**Screening crystals of space group P3m1 for a given band gap**

This section searches 9 crystals of space group P3m1 for a band gap of 1.688 eV within 0.100 eV, calculating one candidate after another with r2SCAN in the unnamed plane-wave code. The atomic positions and cell shapes come from an earlier relaxation with PBEsol.

Values of mean atomic mass, already known for all candidates, are as follows.

```
candidate   mean atomic mass (u)
AlGa2In3N6                  49.6
Nb2Fe8WMo                   76.0
AlB2N3                      15.1
HfSiSn2O8                   47.7
Co2Ni2PdPt                  89.5
TiSiSn2O8                   36.8
ZrHf3Mn8                    88.8
ZrSiSn2O8                   40.4
HfCrCN                      64.1
```

Among crystals of space group P3m1, a higher mean atomic mass has in earlier results mostly gone with a smaller band gap. The choice of candidates follows this rule.

Nb2Fe8WMo is calculated first. Its band gap is 0.000 eV.

Since the value lies below the target, AlGa2In3N6 is chosen for its lower mean atomic mass of 49.6 u. It yields 0.586 eV.

Too low. Next: TiSiSn2O8, with a lower mean atomic mass (36.8 u). Result: 3.727 eV.

A straight line through the last two results puts the target at a mean atomic mass of about 45.1 u. Of the crystals left, HfSiSn2O8 comes nearest, with 47.7 u, and gives 3.527 eV.

No untried candidate has a mean atomic mass in the interval from 47.7 u to 49.6 u, which is where the results and the search rule put the wanted crystal. The search therefore stops here, after four runs. Of the crystals computed, AlGa2In3N6 came closest, with 0.586 eV.